For YAlGa2N4 (Pm), the goal is a mean nearest-neighbour distance of 1.949 Å within 0.001 Å, and PET-OMat-S calculations in UPET 0.3.1 are used to find the biaxial strain in the (001) plane that achieves it. Only the settings -2.4, -1.6, -0.8 and 0 % were available for the calculations, and any answer must be drawn from them.

At 0 %, the initial run gives 1.956 Å. The value so far was too high. Because stretching a crystal usually moves its atoms apart, the next run used -1.6 %, which gave 1.949 Å. That is close enough to the target of 1.949 Å, and the search is complete after two runs.